This search looked for a formation energy of -2.350 eV/atom, within 0.080 eV/atom, among 16 crystals that contain gallium. The formation energy was computed candidate by candidate with PBE in ABINIT. The mean nearest-neighbour distance of each candidate was known from earlier calculations and is listed below.

| candidate | mean nearest-neighbour distance (Å) |
|---|---|
| AlGaIn2N4 (Cm) | 1.9906 |
| AlGaIn2O6 (P-6m2) | 1.9826 |
| GaAlP2 (P3m1) | 2.3823 |
| AlGaInP3 (P3m1) | 2.4083 |
| AlGaO3 (R32) | 1.9158 |
| YGa3B4O12 (R32) | 1.5159 |
| ScAlGaBP4 (P1) | 2.2083 |
| GaAlN2 (Pm) | 1.9219 |
| AlGa2As2P (I-4m2) | 2.4396 |
| Ga2SbAs (R3m) | 2.5431 |
| Sc2GaInS6 (P-3m1) | 2.5398 |
| AlGaIn2N4 (P3m1) | 1.9936 |
| GaInAsN (R3m) | 2.1582 |
| GaIn3P4 (P-43m) | 2.4792 |
| LiGaO2 (R-3m) | 2.0585 |
| YGa4InN6 (Cm) | 2.0115 |

The choice of candidates followed a trend seen in earlier results for crystals that contain gallium: where the mean nearest-neighbour distance was larger, the formation energy was mostly higher as well.

1. The first candidate was AlGa2As2P, with a calculated formation energy of -0.415 eV/atom.
2. Above target, so the search moved to a smaller mean nearest-neighbour distance: AlGaO3 (1.9158 Å) gave -2.363 eV/atom.

This crystal met the target, so the search stopped here.